### Screening crystals that contain phosphorus by minimum direct gap

Among 11 crystals that contain phosphorus, we look for a minimum direct gap of 1.1 eV, with a tolerance of 0.1 eV. The minimum direct gap is calculated with r2SCAN+D3(BJ) in VASP 6.6.1, one crystal after another. All calculations start from structures relaxed with r2SCAN. Each candidate's mean atomic mass is available in advance, as listed below.

\begin{tabular}{lr}
\hline
candidate & mean atomic mass (u) \\
\hline
GaInAsP (Cm) & 72.61 \\
InBP2 (R3m) & 46.89 \\
Al2SbP (P3m1) & 51.67 \\
Ga3Sb2P (Imm2) & 80.61 \\
Ga3InAs2P2 (Cm) & 66.97 \\
CsPH2O4 (P2\_1/m) & 28.74 \\
B2AsP (Pm) & 31.88 \\
AlInSbP (R3m) & 73.63 \\
B2SbP (R3m) & 43.59 \\
Al3Sb2P (Imm2) & 59.24 \\
Al2SbP (R3m) & 51.67 \\
\hline
\end{tabular}

The choice is guided by a trend seen in earlier results for crystals that contain phosphorus: a higher mean atomic mass mostly means a smaller minimum direct gap.

The first candidate is CsPH2O4, and its minimum direct gap comes out as 6.1 eV. Since the value is too high, we move to Ga3Sb2P, which has a higher mean atomic mass (80.61 u). The result is 0.5 eV. A linear estimate from the last two results places the target near a mean atomic mass of 75.05 u. The closest remaining candidate is AlInSbP, with 73.63 u. It gives 0.5 eV. We need a higher value, so we choose Ga3InAs2P2 with its lower mean atomic mass of 66.97 u. It gives 1.1 eV. This is the crystal we were after, which ends the search after four runs.